# Finding the strain along [010] under uniaxial stress that gives ZnCdW2O8 (P2) the wanted volume per atom

We look for the strain along [010] under uniaxial stress at which ZnCdW2O8 (P2) has a volume per atom of 12.606 Å³, within 0.008 Å³, and run CHGNet 0.3.0 calculations in the chgnet package to find it. We can run the calculations only at 0, +1, +2 and +3 %.

Our first run uses 0 % and returns 12.445 Å³.
So far the result is too low. We know that stretching a crystal usually gives it more volume, so the next run uses +1 % and gives 12.489 Å³.
A straight line through the last two runs reaches the target at about +3.7 %. The nearest available setting is +3 %, which gives 12.610 Å³.
This meets the target of 12.606 Å³ within the tolerance, which ends the search after three runs.